**Identification of a crystal with a target transverse speed of sound among crystals of space group R32**

The aim was to find which of 11 crystals of space group R32 has a transverse speed of sound of 2.575 km/s to within 0.070 km/s. Candidates were calculated one after another with MACE 0.3.16 at the MACE-MPA-0 level. Values of the mean atomic mass, available for all candidates beforehand, are collected below.

```json
[
  {"candidate": "ScGaO3", "mean atomic mass (u)": 32.54},
  {"candidate": "ScFeO3", "mean atomic mass (u)": 29.76},
  {"candidate": "AlInO3", "mean atomic mass (u)": 37.96},
  {"candidate": "Mn6TeSe5", "mean atomic mass (u)": 71.01},
  {"candidate": "AlInSe3", "mean atomic mass (u)": 75.74},
  {"candidate": "PtRh2", "mean atomic mass (u)": 133.63},
  {"candidate": "LiMgOs2O6", "mean atomic mass (u)": 50.77},
  {"candidate": "CrCoO3", "mean atomic mass (u)": 31.79},
  {"candidate": "Ta2CuHgO6", "mean atomic mass (u)": 72.20},
  {"candidate": "PtRh5B6", "mean atomic mass (u)": 64.54},
  {"candidate": "AlInS3", "mean atomic mass (u)": 47.60}
]
```

The choice of the next candidate was based on earlier results for crystals of space group R32, according to which a higher mean atomic mass is mostly accompanied by a lower transverse speed of sound.

A value of 2.089 km/s was obtained for the first candidate, Mn6TeSe5. Since the value fell short of the target, LiMgOs2O6, with a lower mean atomic mass of 50.77 u, was calculated next, yielding 2.594 km/s. Agreement within the tolerance was thereby obtained, and the search among the crystals was ended after two runs.